Tuning the product of resistivity and mean free path of TiSe2 (CdI2 type) through the pressure

We vary the pressure for TiSe2 (CdI2 type). The goal is a product of resistivity and mean free path of 26.5 ×10⁻¹⁶ Ω m², within 0.2 ×10⁻¹⁶ Ω m². The calculations use PBE+D3(BJ) in VASP. The calculations can be done only at 0, 0.5, 1, 1.5 and 2 GPa.

A first run at 1.5 GPa gives 27.3 ×10⁻¹⁶ Ω m². The result is above the target. We do not yet know the direction. A second run at 0.5 GPa gives 29.3 ×10⁻¹⁶ Ω m².

A straight line through the last two runs reaches the target at about 1.90 GPa. The nearest available setting is 2 GPa. It gives 26.4 ×10⁻¹⁶ Ω m². The value lies within the tolerance. We stop after three runs.